Our question is which of 10 crystals of four elements has an effective hole mass of 1.15 mₑ, allowing a tolerance of 0.06 mₑ. We calculate the effective hole mass with r2SCAN+rVV10 in VASP 6.6.1, one candidate after another. Before these calculations, the crystal structures had already been relaxed with a different method, PBE.

Earlier calculations have already provided the band gap for every candidate, as shown in the table below.

```
candidate,structure,band gap (eV)
Cs2SrPbF6,Fm-3m,5.31
Ca2TiSnO6,P4/mmm,2.19
SrLuCuS3,Cmcm,1.57
Al12SbAsP10,Amm2,1.16
NaMn2InS4,I-42m,2.31
Cd4P6ICl,C2,1.39
AlGaInN3,Cm,1.53
ScAlGa2N4,Pm,2.99
Y6ScInN8,C2/m,0.92
KSn2BiO6,Amm2,1.51
```

To choose among the candidates, we rely on earlier results for crystals of four elements. In those, a larger band gap has mostly been accompanied by a larger effective hole mass. A first calculation for ScAlGa2N4 gives 2.16 mₑ. This is too high, so we next try a crystal with a smaller band gap: Y6ScInN8, whose band gap is 0.92 eV. It gives 0.56 mₑ. A linear estimate from the last two results gives a band gap of about 1.68 eV. The closest remaining candidate is SrLuCuS3, at 1.57 eV. The result is 0.68 mₑ. Since the result is too low, the next candidate should have a larger band gap. NaMn2InS4, at 2.31 eV, gives 2.02 mₑ. The result is too high. Following our rule, we turn to Ca2TiSnO6, which has a smaller band gap of 2.19 eV, and obtain 1.17 mₑ. So this is the crystal we were looking for, with a result close enough to 1.15 mₑ. The search took five runs.